# Search over strain along [010] under uniaxial stress for a prescribed density of Ti6TaWC8 (P2/m)

Target: density of Ti6TaWC8 (P2/m) equal to 7.81 g/cm³, tolerance 0.01 g/cm³. Variable: strain along [010] under uniaxial stress. Method: PBEsol. Program: VASP 6.6.1. Runs are available only at the following settings: -2.25, -1.5, -0.75 and 0 %.

The first run is made at 0 % and gives 7.70 g/cm³. Because stretching a crystal usually lowers its density, and the value obtained so far is too low, the search moves to -1.5 %. This run gives 7.77 g/cm³. A straight line through the two most recent results crosses the target at approximately -2.36 %. Calculated at -2.25 %: 7.80 g/cm³. This is within the tolerance, and the search ends.